Among 11 crystals of space group R3m, we looked for a crystal with a minimum direct gap of 0.393 eV, within 0.090 eV. Each candidate was calculated separately with PBE+D3(BJ) in CP2K. The mean atomic mass of each candidate was already known and is listed below.

| candidate | mean atomic mass (u) |
|---|---|
| InSe | 96.9 |
| BiSbTe2S | 123.6 |
| AgBiTeSe | 130.9 |
| MgZn4O5 | 36.6 |
| CaSnNCl | 52.1 |
| MgZn3Cd3Se7 | 79.3 |
| ZnS | 48.7 |
| GaAlN2 | 31.2 |
| MgZn2Cd2S5 | 54.0 |
| Li2HN | 7.2 |
| AlBP2 | 24.9 |

Among crystals of space group R3m, earlier results indicated that the minimum direct gap was mostly smaller where the mean atomic mass was higher. The search was guided by this.

1. The search began with MgZn4O5. Its minimum direct gap was calculated as 0.935 eV.
2. That was too high, so a crystal with a higher mean atomic mass came next: CaSnNCl, whose mean atomic mass was 52.1 u. It gave 1.766 eV.
3. With CaSnNCl, the result moved away from the target although the rule of thumb suggested otherwise, so the mean atomic mass was not the only factor at work. The search continued. Because the last result was too high, BiSbTe2S, with a higher mean atomic mass of 123.6 u, was calculated next and gave 0.339 eV.

This was the crystal in question, found after three runs.